The volume per atom of Pb4TeSe2S (C2/m) as a function of strain along [010] under uniaxial stress

Calculations with PBEsol, performed in VASP 6.6.1, are used to determine the strain along [010] under uniaxial stress at which the volume per atom of Pb4TeSe2S (C2/m) equals 28.92 Å³ to within 0.02 Å³. Within this study, a crystal can be evaluated at -1, 0, +1 and +2 % only.

A first calculation is made at 0 % and returns 28.86 Å³. The result up to this point is too low. Given that stretching a crystal usually gives it more volume, the setting +1 % is examined next. It gives 28.96 Å³. The settings 0 % and +1 % are neighbours, and the target of 28.92 Å³ lies between their results, but neither result is within the tolerance. The closer of the two is +1 %, with 28.96 Å³. A linear interpolation between them reaches the target at about +0.6 %.